Picking a crystal from films that contain gallium by its electron affinity

Target: an electron affinity of 3.794 eV, with a tolerance of 0.040 eV. Candidates: 11 films that contain gallium. Each is calculated in turn with PBEsol in GPAW. The table below lists the band gap for each candidate, taken from earlier calculations.

| candidate | crystal structure | film | band gap (eV) |
|---|---|---|---|
| Al2Ga3As5(010) | Cm | 6.0 Å | 0.2 |
| AlGaIn2As4(010) | Cm | 6.2 Å | 0.3 |
| AlGa3Sb4(010) | Cm | 10.8 Å | 0.5 |
| Ga3AlAs4(11-20) | P3m1 | 6.0 Å | 0.8 |
| AlGa2SbAs2(100) | Pmn2_1 | 4.1 Å | 1.5 |
| Ga4SbAs3(010) | Cm | 10.2 Å | 1.0 |
| GaCuS2(110) | I-42d | 7.5 Å | 1.4 |
| GaCuTeSe(010) | Cc | 4.1 Å | 1.5 |
| Ga3In2As5(100) | C2 | 18.5 Å | 0.9 |
| LiGaTe2(11-20) | R3m | 4.3 Å | 2.2 |
| Ga5Sb4As(100) | I-4 | 19.0 Å | 0.6 |

For films that contain gallium, earlier results show that the electron affinity is mostly smaller where the band gap is larger. We let this guide the search.

For Ga4SbAs3(010), the first crystal calculated, the electron affinity is 3.957 eV.

The value is above the target. A larger band gap is therefore sought, and GaCuS2(110) (1.4 eV) is calculated next, giving 4.015 eV.

With GaCuS2(110), the value moved the wrong way despite the guide, which shows that the band gap does not decide everything. We carry on. A larger band gap is called for, as the last value was too high. For AlGa2SbAs2(100), with a band gap of 1.5 eV, the calculation gives 3.766 eV.

This is the crystal we were looking for, so the search ends here.